Question: for which strain along [0001] under uniaxial stress is the uniaxial stress of Ba3SrNb2O9 (P-3m1) equal to 1.305 GPa, within 0.100 GPa? I settle it with calculations at the PET-MAD-S 1.6 level in UPET 0.3.1. Runs are only possible at -2, -1, +1 and +2 %.

Starting at −1 %, I get −0.694 GPa. With the value too low, I use the fact that more stretching needs more tensile stress and pick +2 % next. This gives 1.305 GPa. That is close enough to the target of 1.305 GPa, and I stop.